Using SevenNet 0.13.0 with SevenNet-0, we search for the pressure giving KLaO2 (P6_3/mmc) a lattice parameter a of 3.754 Å, within 0.001 Å. We can run at 0, 0.5, 1 and 1.5 GPa only.

A first run at 0 GPa returns 3.761 Å. It is known that pressure usually shortens the lattice parameters. As the current value is too high, the search moves to 0.5 GPa and obtains 3.755 Å. That is close enough to the target of 3.754 Å, and the search stops here.